The lattice parameter c of Hg2TeO3 (Pma2) should come to 3.38 Å (tolerance 0.01 Å). The pressure is varied, and each setting is calculated with r2SCAN+D3(BJ) in VASP. Runs can be done only at 0, 0.5, 1, 1.5 and 2 GPa.

At 0 GPa the result is 3.56 Å. Current value too high. As pressure usually shortens the lattice parameters, 0.5 GPa is the setting to try now. It gives 3.50 Å. Drawing a straight line through the two latest results points to roughly 1.50 GPa. At 1.5 GPa, the nearest setting, the value is 3.41 Å. On a linear estimate the target lies at about 1.83 GPa. The closest setting that can be run is 2 GPa: 3.36 Å. Between 1.5 GPa and 2 GPa the result passes 3.38 Å, yet both miss the tolerance. There is no setting in between. Best available: 2 GPa, giving 3.36 Å. By a straight line between the two, the target would be reached at roughly 1.80 GPa.